# Selecting from crystals that contain iodine by mean nearest-neighbour distance

Among 16 crystals that contain iodine, one with a mean nearest-neighbour distance of 3.189 Å within 0.030 Å is sought. PET-OMat-S calculations in UPET, one candidate at a time.

Known mean atomic mass of each candidate:

| candidate | structure | mean atomic mass (u) |
|---|---|---|
| ZnCdIN | R3m | 79.7 |
| In2Tl2IBr2Cl | P4mm | 120.1 |
| Cs2MnPtI6 | P-3m1 | 127.7 |
| K2SnI6 | P2_1/c | 106.5 |
| Cs2Cu2IBr5 | Fmm2 | 91.9 |
| Rb2SnI6 | Fm-3m | 116.8 |
| La2Al2I | P6_3/mmc | 91.7 |
| ScV2IN2 | P-6m2 | 50.3 |
| Cs2LuAuI6 | P4/mmm | 139.9 |
| CuAgI2 | I4/mcm | 106.3 |
| CsI | rock salt | 129.9 |
| CsCdIF2 | Pmmm | 82.0 |
| CsAu2I3 | Cmcm | 151.3 |
| InTlGeI3Cl3 | R3m | 97.7 |
| K3LuI6 | Fm-3m | 105.4 |
| CaBiI | Fmmm | 125.3 |

For crystals that contain iodine, earlier results link a higher mean atomic mass mostly to a larger mean nearest-neighbour distance. The choice of candidates follows this. First candidate: Cs2Cu2IBr5, 2.712 Å. Since the target is undershot, the next candidate is In2Tl2IBr2Cl, whose mean atomic mass is higher at 120.1 u, and it returns 3.272 Å. A straight line through the last two results puts the target at a mean atomic mass of about 115.9 u. Nearest among those left is Rb2SnI6 (116.8 u), giving 3.195 Å. This crystal is the one looked for, and the search ends here.